Task: find which of 10 crystals that contain sulfur has a band gap of 2.086 eV within 0.100 eV, calculating the band gap with B3LYP in VASP for one candidate at a time. Each structure was first relaxed with PBEsol.

The mean atomic mass, already known, is listed for each candidate:

| candidate | structure | mean atomic mass (u) |
|---|---|---|
| LaCuS2 | P2_1/c | 66.6 |
| Zn2Hg2Te2SeS | P3m1 | 112.3 |
| BaPbS2O6 | P2_1/m | 50.5 |
| Zn5Se2S3 | Cm | 58.1 |
| BaSO3 | Pnma | 43.5 |
| Sc2CdS4 | spinel | 47.2 |
| Sc2AlGaS6 | R3 | 37.9 |
| TaVS5 | P2_1/m | 56.0 |
| Zn2BeS3 | P3m1 | 39.3 |
| PbSO3 | Pnma | 57.5 |

Among crystals that contain sulfur, a higher mean atomic mass has mostly gone with a smaller band gap in earlier results, and the choice follows this. First: BaPbS2O6, giving 5.285 eV. Too high, hence Zn2Hg2Te2SeS, with mean atomic mass 112.3 u, which is higher. It gives 0.912 eV. Too low. Next is LaCuS2, whose mean atomic mass is lower (66.6 u). Result: 2.699 eV. The search closes without a find. Between 66.6 u and 112.3 u, where the results and the guiding rule put the mean atomic mass of the wanted crystal, there is no untried candidate. Of all results, the one for LaCuS2 came closest, at 2.699 eV.